### Adjustment of the net spin moment per atom of CoRh (R-3m) by variation of the pressure

The question is at which pressure the net spin moment per atom of CoRh (R-3m) reaches 1.03 μB, within 0.01 μB. It is answered by PBEsol calculations in GPAW. Only the settings 0, 4, 8 and 12 GPa can be used for the runs.

The search is started at 12 GPa, where 0.88 μB results. Too low a value was returned by the first run, made at an extreme setting. This left settings on a single side, of which 4 GPa was taken next. It gave 1.03 μB. The target of 1.03 μB is reached within the tolerance. No further settings were tried.